At which biaxial strain in the (0001) plane does the volume per atom of TaNbC2 (R-3m) attain 11.07 Å³, within a tolerance of 0.04 Å³? This question is addressed by PET-MAD-S 1.6 calculations in UPET 0.3.1. Runs could be performed exclusively at -3, -1.5, 0, +1.5 and +3 %, and no intermediate settings were considered.

A first calculation is made at -3 %, giving 10.86 Å³.

The value obtained so far is too low. Since stretching a crystal usually gives it more volume, the next run used -1.5 %, which gave 11.05 Å³.

This falls within the tolerance, and the search is accordingly concluded.